Our goal: tune the pressure until the lattice parameter a of Si (diamond) comes to 5.4416 Å, to within 0.0040 Å. Each run is an AM05 calculation done in SIESTA 5.4.2. The settings we can run are 0, 1, 2 and 4 GPa, and those are the only ones available to us.

A first run at 4 GPa gives 5.3880 Å.

The value so far is too low. We know that pressure usually shortens the lattice parameters, so the next setting should be on the side this points to. That is 2 GPa, and it gives 5.4239 Å.

Putting a straight line through the last two results puts the target at roughly 1.0 GPa. The closest setting is 1 GPa, and there we get 5.4425 Å.

That falls within the tolerance, so we are done.